### Picking a crystal by its volume per atom from crystals that contain cadmium

Among 10 crystals that contain cadmium, which reaches a volume per atom of 21.618 Å³ to within 0.700 Å³? VASP 6.6.1 calculations with PBE+D3(BJ), one candidate at a time, will tell.

The table gives the known mean atomic mass of every candidate.

| candidate | structure | mean atomic mass (u) |
|---|---|---|
| CsCdBr3 | cubic perovskite | 97.01 |
| In2CdSiO6 | P-6m2 | 46.61 |
| CdPbO2 | P2_1/m | 87.90 |
| ZnCdBr4 | C2/m | 82.90 |
| MgCdO2 | P-4m2 | 42.18 |
| CdS | wurtzite | 72.23 |
| Ba2CdSnH8 | P4mm | 42.82 |
| ZnCdAs2S6 | C2 | 52.00 |
| CdS | WC type | 72.23 |
| Cd5Te3Se2 | R3m | 110.28 |

In earlier results for crystals that contain cadmium, mean atomic masses and volumes per atom mostly rise together: a higher mean atomic mass, a larger volume per atom. The selection follows this trend.

We start with CdS (wurtzite) and obtain 25.167 Å³.

Too high, so next comes a crystal with a lower mean atomic mass: ZnCdAs2S6, at 52.00 u. It gives 21.485 Å³.

This crystal is the one sought, and the search ends here.